**Tuning the volume per atom of Ba3ZrTi2O9 (Cmmm) by strain along [100] under uniaxial stress**

This search looks for the strain along [100] under uniaxial stress that gives Ba3ZrTi2O9 (Cmmm) a volume per atom of 13.417 Å³, within 0.020 Å³. All runs use MACE-MPA-0+D3(BJ) in MACE 0.3.16. The available settings are -3, -1.5, 0, +1.5 and +3 %. No others can be run.

The first run is at 0 %. It gives 13.614 Å³. The value so far is too high. It is known that stretching a crystal usually gives it more volume. So the next setting is −1.5 %. It gives 13.511 Å³. The last two points on a straight line give about −2.9 % for the target. The run goes to −3 %, the nearest option, and gives 13.411 Å³. This is within the tolerance. The search ends here.